At what biaxial strain in the (0001) plane does the mean nearest-neighbour distance of PtSe2 (CdI2 type) come to 2.531 Å, within 0.001 Å? To answer this, we ran calculations with PBE+D3(BJ) in GPAW at a sequence of settings. The calculations could only be carried out at 0, +0.5, +1 and +1.5 %, so the answer has to be read from these settings.

We began at 0 % and obtained 2.527 Å.

The value obtained so far was too low, and since stretching a crystal usually moves its atoms apart, the search moved to +1 %, which gave 2.535 Å.

A straight line through the last two runs reaches the target at about +0.50 %. The nearest available setting is +0.5 %, and the run there gave 2.531 Å.

That is close enough to the target of 2.531 Å, and no further runs were needed.

For reference, every run mentioned above is collected in the following table in the order it was carried out.

```
strain (%)  mean nearest-neighbour distance (Å)
0                                         2.527
1                                         2.535
0.5                                       2.531
```